The search covers 11 crystals of space group I-42d, with the goal of a band gap of 1.157 eV to within 0.100 eV. Candidates are calculated one by one with SCAN+rVV10 as implemented in VASP 6.6.1. Values of the mean nearest-neighbour distance for the candidates are known from earlier calculations and are collected below.

| candidate | mean nearest-neighbour distance (Å) |
|---|---|
| GeSe2 | 2.37 |
| SiSnP2 | 2.39 |
| SiTe2 | 2.52 |
| Al2CO | 1.92 |
| GaCuS2 | 2.28 |
| GaAgO2 | 1.97 |
| Be2TeSe | 2.29 |
| SiO2 | 1.61 |
| Hg2TeSe | 2.70 |
| Cd2TeSe | 2.69 |
| CdSnAs2 | 2.63 |

The choice is guided by earlier results for crystals of space group I-42d, in which a larger mean nearest-neighbour distance was mostly accompanied by a smaller band gap.

For the first candidate, CdSnAs2, the calculated band gap is 0.000 eV. Since the result is below the target, a crystal with a smaller mean nearest-neighbour distance is chosen next. This is SiSnP2, whose mean nearest-neighbour distance is 2.39 Å, and its result is 0.000 eV. The result lies below the target, so the search turns to GaCuS2, whose mean nearest-neighbour distance of 2.28 Å is smaller. Its calculated value is 1.214 eV. The target is reached with GaCuS2, at 1.214 eV. In total, three runs were needed.